## Mean nearest-neighbour distance of AlP (zinc blende) as a function of biaxial strain in the (001) plane

For AlP (zinc blende), we look for the biaxial strain in the (001) plane that gives a mean nearest-neighbour distance of 2.364 Å within 0.001 Å. The mean nearest-neighbour distance is calculated with PBEsol, using Quantum ESPRESSO. For this question, the set of allowed settings is fixed: -1, -0.5, 0, +0.5 and +1 %.

The first setting tried is +1 %, which gives 2.375 Å.

The next run uses 0 % and gives 2.367 Å. This choice follows from two facts: the value so far is too high, and stretching a crystal usually moves its atoms apart.

A straight line through the last two runs reaches the target at about -0.38 %. The nearest available setting is -0.5 %, and it gives 2.364 Å.

This result is within the tolerance, and the search ends after three runs.